## Setting the minimum direct gap of CsRbTeI6 (F-43m) by varying the strain along [001] under uniaxial stress

We ask at which strain along [001] under uniaxial stress the minimum direct gap of CsRbTeI6 (F-43m) reaches 1.152 eV, within 0.006 eV. We answer this with LDA calculations in CP2K. Calculations are available only at 0, +1.5, +3 and +4.5 %.

Our first run uses +1.5 % and returns 1.195 eV.

The result lies above the target. A second run at +3 % is needed to find the direction. It yields 1.150 eV. The search is complete after two runs, as this result lies within the tolerance.